For Li2TaNbO6 (Fm-3m), the aim is to find the pressure at which the lattice parameter a comes to 7.83 Å, within 0.01 Å, using PBEsol calculations in Quantum ESPRESSO 7.5. Within this work, runs are possible at 0, 2.5, 5, 7.5 and 10 GPa and at no other settings.

The first run, at 10 GPa, gives 7.74 Å. It is known that pressure usually shortens the lattice parameters. With the present value too low, the next run therefore uses 7.5 GPa, which yields 7.77 Å. Drawing a straight line through the last two results puts the target at about 2.5 GPa, so the next run is at 2.5 GPa, the nearest setting available. It gives 7.82 Å. Since this result is close enough to the target of 7.83 Å, the search ends.